**Matching a target net spin moment per atom within crystals that contain iron**

Calculations with PBE in VASP 6.6.1 are used, one candidate at a time, to find which of 11 crystals that contain iron reaches a net spin moment per atom of 1.245 μB, allowing 0.050 μB. Structural relaxation was done separately, with PBEsol, prior to the calculations reported here.

For each candidate the density of states near the Fermi level is already known from earlier calculations, and these values are collected in the following table.

| candidate | DOS within 0.2 eV of the Fermi level (states/eV per atom) |
|---|---|
| MgFeCuMo (P4mm) | 0.69 |
| Al2FeB6 (C2/m) | 0.23 |
| MnFeCo3Pt3 (R-3m) | 1.00 |
| FeCoB2 (Pmn2_1) | 0.61 |
| Mg2TaFeO6 (Fm-3m) | 0.34 |
| Fe7Co (Cmmm) | 0.86 |
| FeCo2Pd (Pmmm) | 0.95 |
| Fe3Si (Fm-3m) | 0.78 |
| Fe2CoNi3Pt2 (Pmm2) | 0.63 |
| FeCoB2 (I-4m2) | 0.55 |
| Fe3Ni3C2 (C2) | 0.78 |

Earlier results for crystals that contain iron point to a tendency for the net spin moment per atom to be larger when the density of states near the Fermi level is higher, and the search makes use of this.

First to be calculated is MgFeCuMo, which comes out at 0.588 μB. Since the result lies below the target, the next candidate should have a higher density of states near the Fermi level. The crystal FeCo2Pd, with 0.95 states/eV per atom, gives 1.580 μB. Following a straight line through the last two results, the target should lie at a density of states near the Fermi level of about 0.86 states/eV per atom. The nearest candidate still available is Fe7Co, with 0.86 states/eV per atom, and it gives 2.232 μB. With Fe7Co the value went the wrong way, despite what the density of states near the Fermi level suggested, so more than the density of states near the Fermi level is at work here. Further candidates follow. Since the result lies above the target, the next candidate should have a lower density of states near the Fermi level. The crystal Fe3Si, with 0.78 states/eV per atom, gives 1.224 μB. The result lies within the allowed deviation from the target, and this crystal ends the search.